A search was made for the share of Ta replaced by Fe that brought the density of Ta (bcc) to 15.4 g/cm³, within 0.3 g/cm³, using calculations with r2SCAN in GPAW. No settings other than 0, 25, 50 and 75 % could be used for the runs.

The search began at 75 %, where the result was 11.1 g/cm³. Because the opening run sat at an extreme of the range and its result fell short of the target, the search continued from the one side left open. Setting 50 % was tried next and yielded 13.6 g/cm³. A linear estimate from the last two runs placed the target near 32 %. The run was made at the closest available setting, 25 %, and gave 15.6 g/cm³. With 15.6 g/cm³ at 25 %, the target of 15.4 g/cm³ was met. In total, three runs were made.

The runs were made in the order shown in the table below.

```
share replaced (%)  density (g/cm³)
75                             11.1
50                             13.6
25                             15.6
```